A crystal with a set energy above the bulk, chosen from sheets that contain scandium

The task is to find, among 10 sheets that contain scandium, a crystal whose energy above the bulk lies within 0.01 J/m² of 0.25 J/m². Candidates are calculated one after the other with MACE-MPA-0+D3(BJ) in MACE 0.3.16. The following table lists the layer spacing of each candidate, taken from earlier calculations.

```
candidate        form  layer spacing (Å)
ScBiTeSe2    3 layers              9.637
Sc4Te3Se3    2 layers              9.699
ScAlO3       2 layers              6.729
ScVAs2Br2    2 layers              6.319
LuScBr2O2    2 layers              8.358
ScNbBr2N2    2 layers              8.384
ScSiSe3      4 layers              6.660
Sc2Sb2Te5Se  2 layers             10.101
ScAgBr4      2 layers              6.253
Sc2Te3       3 layers             10.043
```

For sheets that contain scandium, earlier results indicate that the layer spacing and the energy above the bulk tend to rise together: a larger layer spacing mostly means a higher energy above the bulk. The choice of candidates follows this. The search starts with LuScBr2O2, which gives an energy above the bulk of 0.37 J/m². This is above the target, and ScAlO3 is chosen next for its smaller layer spacing of 6.729 Å. It yields 1.20 J/m². With ScAlO3, the result moved in the wrong direction, so the layer spacing does not fully determine the outcome. The search continues from here. With the value too high, a candidate with a smaller layer spacing follows. ScAgBr4, whose layer spacing is 6.253 Å, gives 0.25 J/m². The crystal therefore meets the condition, and no further candidates need to be checked.